The question is at which strain along [001] under uniaxial stress the mean nearest-neighbour distance of ZrTi7N4 (Amm2) reaches 2.0912 Å, within 0.0010 Å. I answered it with RPBE calculations in SIESTA 5.4.2. Only -3, -2, -1 and 0 % are available as settings for the runs.

A first calculation at 0 % returns 2.0969 Å. So far the value is too high. The next setting follows from the fact that stretching a crystal usually moves its atoms apart, which points to -1 %. Its result is 2.0911 Å. The value is acceptably close to 2.0912 Å, so no further runs are needed. An interpolation between the runs puts the exact value of 2.0912 Å at roughly -0.98 %.